To settle which biaxial strain in the (001) plane yields a mean nearest-neighbour distance of 2.638 Å for TiCoAuMo (P4mm), within 0.001 Å, a series of PBE calculations was run in VASP. Runs are available at -1.6, -0.8, 0, +0.8 and +1.6 % and at no other settings.

The search begins at 0 %, where the result is 2.625 Å. It is known that stretching a crystal usually moves its atoms apart. Since the value found so far is too low, the search shifts accordingly to +0.8 %, where the result is 2.633 Å. A straight line through the last two runs reaches the target at about +1.30 %. The nearest available setting is +1.6 %, which gives 2.638 Å. The result sits close enough to the target to count as a hit, and the search finishes after three runs.

Gathered in one place, the runs look like this, listed from first to last.

```
strain (%)	mean nearest-neighbour distance (Å)
0	2.625
0.8	2.633
1.6	2.638
```